This memo tracks a search through 8 crystals of two elements for a bulk modulus of 189.04 GPa, within 7.00 GPa. Each candidate is run separately with revPBE in ABINIT.

We already have the volume per atom of every candidate from earlier calculations. The table sums it up.

```json
[
  {"candidate": "Si3C5", "structure": "P-43m", "volume per atom (Å³)": 9.3},
  {"candidate": "MgSe", "structure": "rock salt", "volume per atom (Å³)": 21.4},
  {"candidate": "Si5C3", "structure": "P-43m", "volume per atom (Å³)": 12.8},
  {"candidate": "AlRh", "structure": "CsCl type", "volume per atom (Å³)": 13.7},
  {"candidate": "ZnSe", "structure": "zinc blende", "volume per atom (Å³)": 24.3},
  {"candidate": "AlIr", "structure": "CsCl type", "volume per atom (Å³)": 13.8},
  {"candidate": "SiC3", "structure": "P-4m2", "volume per atom (Å³)": 8.1},
  {"candidate": "MgO", "structure": "rock salt", "volume per atom (Å³)": 9.9}
]
```

For crystals of two elements, earlier results point to a trend: as the volume per atom goes up, the bulk modulus mostly goes down. So a larger volume per atom suggests a lower bulk modulus, and we pick accordingly.

The first candidate is MgSe, and its bulk modulus comes out at 57.36 GPa.

The result is below target, so a smaller volume per atom is called for. AlRh has 13.7 Å³ and comes out at 188.49 GPa.

This is the crystal we were looking for, so the search stops after two runs.